The search covers 13 crystals of space group P6_3/mmc that contain aluminium. The target is a volume per atom of 22.2 Å³ with a tolerance of 0.5 Å³, and each candidate is calculated singly with SevenNet-l3i5 in SevenNet.

The table below lists the candidates together with their mean atomic mass, which is already known.

```
candidate  mean atomic mass (u)
Ta2Al3C4                   54.5
LaAlAu                    121.0
AlRh3                      83.9
Ta2Al3Ni                   83.6
AlAu2                     140.3
LaAl3                      55.0
Zn2AlInO5                  39.2
MnAlNi                     46.9
Ti4AlN3                    32.6
Al5Co2                     36.1
Hf2Al3C4                   54.0
YAlSe3                     70.6
Hf4AlN3                    97.9
```

Earlier results for crystals of space group P6_3/mmc that contain aluminium show that a higher mean atomic mass mostly goes with a larger volume per atom. This trend guides the choice of candidates.

The first candidate is YAlSe3. Its volume per atom comes out as 26.1 Å³.

Too high a value calls for a lower mean atomic mass. The candidate MnAlNi, with 46.9 u, is calculated next and gives 12.3 Å³.

Fitting a straight line through the last two results points to a mean atomic mass of about 63.9 u. LaAl3 is the closest candidate left, at 55.0 u, and gives 22.3 Å³.

It meets the target of 22.2 Å³ within the tolerance. The search ends after three runs.